Task: find the strain along [11-20] under uniaxial stress at which SnS2 (P6_3mc) has an onset of strong absorption of 2.13 eV, within 0.01 eV. The runs use rev-vdW-DF2 in VASP 6.6.1. The choice of setting is limited to -2, -1, 0, +1 and +2 %.

First run: 0 %. Result: 2.05 eV.

This is below the target. With only one run, the direction is unclear. So we also run at −1 %. The result is 2.09 eV.

A linear estimate from the last two runs gives about −2.0 %. The closest setting we can use is −2 %. The result is 2.13 eV.

That is close enough. The search took three runs.